Here 15 crystals that contain tantalum are screened for a bulk modulus of 278.4 GPa, within 8.0 GPa. The bulk modulus of each candidate is computed separately with SevenNet-l3i5 in SevenNet.

The table below lists the volume per atom for each candidate. The values come from earlier calculations.

```
candidate   structure  volume per atom (Å³)
Na2TaNbO6          C2                 14.08
TiTa2Mo2C5     I4/mmm                 10.74
Ta2MoCN2         Amm2                 11.50
TiTaO4         Pmn2_1                 11.55
Ta2W2Si7Ge       Imm2                 14.44
Sc2TaNbRu4     P4/mmm                 16.20
HfTa3NbC5        I4mm                 11.55
Ta8Ag2O21        C2/m                 11.67
LiLa2TaO6      P2_1/c                 13.32
TiTaAl2          Pmmm                 16.52
TaCo2Ir        P4/mmm                 13.25
TaAlPb2O6      P4/mmm                 12.59
Hf2Ta2NbC5       R-3m                 11.79
Hf3Ta3Sb2        Pmm2                 20.19
TiTaV2C4         P2/m                  9.88
```

The choice of candidates rests on earlier results for crystals that contain tantalum. In these, the bulk modulus is mostly lower where the volume per atom is larger.

The first candidate, TiTaV2C4, gives 291.6 GPa.

Since the result is too high, TiTa2Mo2C5 is chosen next for its larger volume per atom of 10.74 Å³. It yields 294.2 GPa.

The rule of thumb fails for TiTa2Mo2C5, whose result moved away from the target. The volume per atom does not determine everything. Since the result lies above the target, a crystal with a larger volume per atom is taken next: Ta2MoCN2, at 11.50 Å³, which gives 331.1 GPa.

With Ta2MoCN2, the search moved away from the target despite the rule of thumb. The volume per atom is only part of the picture. Since the result is too high, LiLa2TaO6 is chosen next for its larger volume per atom of 13.32 Å³. It yields 100.1 GPa.

A straight line through the last two points indicates a volume per atom of about 11.92 Å³, and Hf2Ta2NbC5, whose volume per atom of 11.79 Å³ is the nearest among the rest, returns 280.0 GPa.

The target was 278.4 GPa, and this result lies within the tolerance. This crystal is therefore the one that was sought.